Calculations with r2SCAN in the unnamed plane-wave code are made for one candidate after another, to find which of 12 films with (110) faces that contain copper has a work function of 4.91 eV within 0.04 eV. Values of mean nearest-neighbour distance from prior calculations are available for all candidates:

```
candidate         crystal structure                    film  mean nearest-neighbour distance (Å)
Al2NiCu(110)                 P4/mmm                   4.1 Å                                 2.46
AlNiCu2(110)                  F-43m                  10.1 Å                                 2.43
NiCu(110)                    P4/mmm                  13.8 Å                                 2.45
NiCuAgSn(110)                 F-43m                   6.7 Å                                 2.61
Hf4ZnCuPt2(110)                   –  9 Å, Zn at the surface                                 2.77
Ta10CuRuW8(110)                   –  9 Å, Cu at the surface                                 2.70
Ni2Cu5(110)                       –  9 Å, Ni at the surface                                 2.43
Cu5Pd2(110)                       –  9 Å, Pd at the surface                                 2.52
Hf4CuAu(110)                      –  9 Å, Cu at the surface                                 2.76
CuSe(110)               zinc blende                   3.8 Å                                 2.27
ScHfCu2(110)                 P4/mmm                   9.0 Å                                 2.63
La3InCu6Au2(110)                  –  7 Å, Au at the surface                                 2.72
```

The choice is guided by earlier results for films with (110) faces that contain copper: in these, a larger mean nearest-neighbour distance mostly accompanies a smaller work function.

First, Cu5Pd2(110) is calculated, giving 4.74 eV.

This is too low, so a crystal with a smaller mean nearest-neighbour distance is taken next: NiCu(110), whose mean nearest-neighbour distance is 2.45 Å. It gives 4.88 eV.

With the target at 4.91 eV, this result is close enough, and the search concludes with this crystal.